# Locating the share of As replaced by P at which GaAs (zinc blende) attains a target bulk modulus

We determine the share of As replaced by P at which the bulk modulus of GaAs (zinc blende) reaches 76.74 GPa to within 0.80 GPa, using PBEsol calculations in VASP. Runs are available exclusively at 0, 25, 50, 75 and 100 %, and no intermediate settings were examined.

The first calculation, at 0 %, gives 69.34 GPa. Because the first run, performed at the limiting setting, fell short of the target, the search is confined to one side, and 50 % is evaluated next, yielding 76.93 GPa. As this matches 76.74 GPa within the tolerance, the procedure is complete after two runs. The interpolated setting for exactly 76.74 GPa is approximately 48.7 %.